## Search for the thickness of a film with (11-20) faces that sets the band gap of GeSe (R3m)

This section searches for the thickness of a film with (11-20) faces that gives GeSe (R3m) a band gap of 1.03 eV, with a tolerance of 0.02 eV. All runs use PBE, as implemented in GPAW. Before these calculations, all structures had been relaxed with PBEsol. Calculations are available only at 3.9, 7.8, 11.7 and 15.7 Å.

The search begins at 11.7 Å, with a result of 0.68 eV.

This falls short of the target. A second run at 3.9 Å is needed to find the direction, and it gives 1.04 eV.

The target value 1.03 eV is reached within the tolerance, which ends the search.